A prescribed density for GaInCu2Se4 (I-4) and the biaxial strain in the (001) plane required to reach it

The following question is considered: at which biaxial strain in the (001) plane is a density of 5.35 g/cm³ obtained for GaInCu2Se4 (I-4), within 0.01 g/cm³? It is answered by calculations with PET-OMat-S in UPET. The settings open to calculation are restricted to -2.4, -1.2, 0, +1.2 and +2.4 %.

The search is begun at 0 %, where 5.44 g/cm³ is obtained. The value obtained so far is too high. Since stretching a crystal usually lowers its density, the next run is made at +1.2 %, which gives 5.39 g/cm³.

A straight line drawn through the last two points meets the target at about +2.2 %. The next run is carried out at the nearest available setting, +2.4 %, with the result 5.35 g/cm³. The deviation from the target of 5.35 g/cm³ is within the tolerance, so the search stops here, after three runs in all.